Share of Ga replaced by Y and the mean nearest-neighbour distance of Sc3Ga2N5 (I4/mmm)

The aim was to find the share of Ga replaced by Y that brings the mean nearest-neighbour distance of Sc3Ga2N5 (I4/mmm) to 2.1592 Å, within 0.0070 Å. I calculated it with PBEsol in Quantum ESPRESSO. Calculations are possible at 0, 25, 50, 75 and 100 % only, and at no other setting.

At 100 %, the first run gives 2.2342 Å. The first run was at an extreme setting and gave a value that was too high. Only settings on one side of it remain, so I continued with 75 %, which gives 2.1865 Å. A straight line through the two latest runs points to about 61 %. The nearest available setting is 50 %, where I obtained 2.1782 Å. The change went the right way but fell short. Going further, to 25 %, gives 2.1553 Å. I accepted this value, since it lies within the tolerance, and made no further runs.

The following table repeats each run described above, in the sequence in which it was made.

```
share replaced (%)  mean nearest-neighbour distance (Å)
100                                              2.2342
75                                               2.1865
50                                               2.1782
25                                               2.1553
```